The study seeks the biaxial strain in the (001) plane at which La4ZnHgSe8 (I-4) has a density of 5.427 g/cm³, within 0.010 g/cm³. We run PBE in Quantum ESPRESSO to find it. Runs are available at -2, -1, 0, +1 and +2 % and at no other setting.

We start at 0 % and obtain 5.322 g/cm³. It is known that stretching a crystal usually lowers its density. As the present result is too low, the search continues with -2 % and finds 5.425 g/cm³. This falls inside the tolerance, and no further run is needed.